The question to be answered is which of 11 crystals of space group P4/nmm has a volume per atom of 30.1 Å³, within 0.7 Å³. The volume per atom is calculated for one candidate at a time with MACE-MPA-0 in MACE 0.3.16.

Below, each candidate is listed together with its known mean atomic mass.

| candidate | mean atomic mass (u) |
|---|---|
| Li2TiGeO5 | 23.82 |
| CeRuPO | 72.04 |
| CuW | 123.69 |
| HfSiO | 74.19 |
| SmRuSi | 93.17 |
| MgAu | 110.64 |
| TlAgTe | 146.62 |
| CsSnP | 94.20 |
| WMoO6 | 46.97 |
| GdAuSb2 | 149.44 |
| ZnCuO2 | 40.23 |

Earlier results for crystals of space group P4/nmm show a tendency for a higher mean atomic mass to go with a larger volume per atom, and this tendency guides the search.

The search is begun with HfSiO, for which 12.9 Å³ is obtained. The value lies below the target. A candidate with a higher mean atomic mass is therefore needed, and TlAgTe, with 146.62 u, is calculated, giving 30.1 Å³. The search is concluded here, as this crystal gives the required value.